# Step by step: reaching a chosen band gap in Sr2TaAlO6 (P4/mmm) by changing the pressure

Here we search for the pressure that gives Sr2TaAlO6 (P4/mmm) a band gap of 0.97 eV, with a tolerance of 0.01 eV, by running PBEsol calculations in VASP. Runs are available at 0, 2, 4, 6 and 8 GPa and at no other settings.

Our starting point is 0 GPa, which gives 1.03 eV. The value from the first run, made at the end of the range, is too high. The remaining settings all lie on one side, so 2 GPa comes next. It yields 1.01 eV. A linear estimate from the last two runs points to about 6.0 GPa. The nearest setting available is 6 GPa, and there the result is 0.97 eV. That result is close enough to 0.97 eV, and we can stop.